Search for a given band gap among crystals that contain hafnium

The search looked for a band gap of 2.037 eV, within 0.100 eV, among 9 crystals that contain hafnium. Each candidate was calculated in turn in GPAW at the LDA level. The calculations used structures previously relaxed with PBE.

Each candidate's mean atomic mass had been known before the search and is given here.

```
candidate          mean atomic mass (u)
HfTiSi2O8 (P1)                    34.21
HfTiSi2 (Cmmm)                    70.63
Zr2HfTiO8 (Cmmm)                  44.73
Hf2SiSnO8 (Cmm2)                  52.65
Hf2GeN4 (Pm)                      69.38
HfSiO4 (I4_1/amd)                 45.10
HfTiO4 (Pmmn)                     48.39
Sr2HfSnO6 (Fm-3m)                 56.84
Hf3GeO8 (P2/m)                    61.34
```

Among crystals that contain hafnium, a higher mean atomic mass had mostly gone with a smaller band gap in earlier results. The choice was guided by this.

The search began with Hf2SiSnO8, which gave 2.605 eV.

A candidate with a higher mean atomic mass was needed because the result was too high. Hf3GeO8, with 61.34 u, gave 2.079 eV.

The crystal therefore met the requirement, and the search stopped here.